**Which biaxial strain in the (001) plane gives Ni3PtSi4 (Pmc2_1) the wanted mean nearest-neighbour distance**

For Ni3PtSi4 (Pmc2_1), we look for the biaxial strain in the (001) plane at which the mean nearest-neighbour distance equals 2.298 Å to within 0.002 Å. Each run uses PBE in VASP. Calculations can be done at -3, -1.5, 0, +1.5 and +3 % only, which sets the resolution of the answer.

The search begins at 0 %, which gives 2.319 Å.

The value so far is too high. Since stretching a crystal usually moves its atoms apart, the next run moves to −3 %. It gives 2.299 Å.

At −3 % the result, 2.299 Å, is close enough to 2.298 Å. That ends the search after two runs.